We want to find, among 9 crystals that contain titanium, one with a longitudinal speed of sound of 5.48 km/s, give or take 0.10 km/s. Candidates are calculated one after another with PBEsol in the unnamed plane-wave code. The mean nearest-neighbour distance of each candidate is already known from earlier calculations and is listed below.

| candidate | mean nearest-neighbour distance (Å) |
|---|---|
| TiCrCN (P4/mmm) | 2.052 |
| Ti2SiGeO8 (I-4m2) | 1.733 |
| Ti3TaGe2 (I4mm) | 2.611 |
| ZrTi3Ni4Ge4 (P-43m) | 2.432 |
| TiZn2 (cubic Laves) | 2.627 |
| MgTi2O4 (spinel) | 1.974 |
| TiMo2N (P4/nmm) | 2.184 |
| SrTiNiAs2 (I-4m2) | 2.611 |
| TiCu (Pmma) | 2.607 |

For crystals that contain titanium, previous results suggest that the longitudinal speed of sound is usually lower when the mean nearest-neighbour distance is larger. This steers the search.

1. The first candidate is Ti2SiGeO8, and its longitudinal speed of sound comes out as 8.84 km/s.
2. The result is too high. Choosing a larger mean nearest-neighbour distance, we take ZrTi3Ni4Ge4, whose mean nearest-neighbour distance is 2.432 Å, and get 6.30 km/s.
3. Since the value is too high, a crystal with a larger mean nearest-neighbour distance comes next. That is TiCu, at 2.607 Å, and it yields 5.48 km/s.

With 5.48 km/s, TiCu meets the target of 5.48 km/s, after three runs in total.